Which of the crystals that contain aluminium has the wanted minimum direct gap

A minimum direct gap of 1.09 eV, within 0.04 eV, is wanted from one of 9 crystals that contain aluminium. Calculations with r2SCAN in the unnamed plane-wave code test the candidates one after another. We already have the mean atomic mass for all candidates. The table lists it.

<table>
<tr><th>candidate</th><th>mean atomic mass (u)</th></tr>
<tr><td>Al5InP6 (C222)</td><td>36.3</td></tr>
<tr><td>AlGaAg2Se4 (I-4)</td><td>78.5</td></tr>
<tr><td>AlGaIn2P4 (R3m)</td><td>56.3</td></tr>
<tr><td>AlInSbAs (P3m1)</td><td>84.6</td></tr>
<tr><td>AlIn2N3 (C2/m)</td><td>49.8</td></tr>
<tr><td>AlGa2Sb2As (Imm2)</td><td>80.8</td></tr>
<tr><td>Al2SbAs (R3m)</td><td>62.7</td></tr>
<tr><td>AlGa2In2P5 (R3m)</td><td>55.1</td></tr>
<tr><td>ScAlO3 (Pnma)</td><td>24.0</td></tr>
</table>

Earlier results on crystals that contain aluminium show mean atomic mass and minimum direct gap moving in opposite directions in most cases. So a higher mean atomic mass points to a smaller minimum direct gap.

AlGaIn2P4 is tried first. Its minimum direct gap is 1.34 eV. That is too high. So we take a crystal with a higher mean atomic mass: Al2SbAs, at 62.7 u. It gives 1.08 eV. The target was 1.09 eV, and this crystal meets it. We stop after two runs.